This search looks for the pressure at which the lattice parameter c of Ge6Te3Se2S (C2/m) comes to 6.9733 Å, within 0.0100 Å. Each run uses vdW-DF-cx in SIESTA. Only the values 0, 1.5, 3 and 6 GPa can be sampled in the calculations.

At 0 GPa, the first run gives 7.0835 Å.

The value is too high at this point. We moved to 3 GPa, since pressure usually shortens the lattice parameters. The new value is 6.9685 Å.

The result is within the tolerance, so the search stops. In total we made two runs.